This search runs through 8 crystals of space group P3m1 that contain carbon one at a time, calculating the band gap with G0W0@PBEsol in VASP, until one gives 1.8 eV within 0.1 eV. Structural relaxation was done in advance, with PBEsol.

For each candidate, the mean atomic mass is known in advance. The table lists it.

```
candidate  mean atomic mass (u)
Si5SnC6                    27.6
CdSiCS                     46.1
SnC                        65.4
Si5GeC6                    23.8
Si4SnC5                    29.1
HfSi5C6                    32.6
Si3GeC4                    25.6
SiC                        20.0
```

The search is guided by earlier results for crystals of space group P3m1 that contain carbon, in which a higher mean atomic mass mostly came with a smaller band gap.

The first candidate is SnC. Its band gap comes out as 1.4 eV.

Below target, so the next candidate is CdSiCS, with a lower mean atomic mass of 46.1 u. It gives 1.5 eV.

Too low. A crystal with a lower mean atomic mass is chosen, HfSi5C6 (32.6 u), and gives 1.8 eV.

This matches 1.8 eV within the tolerance. The search ends here.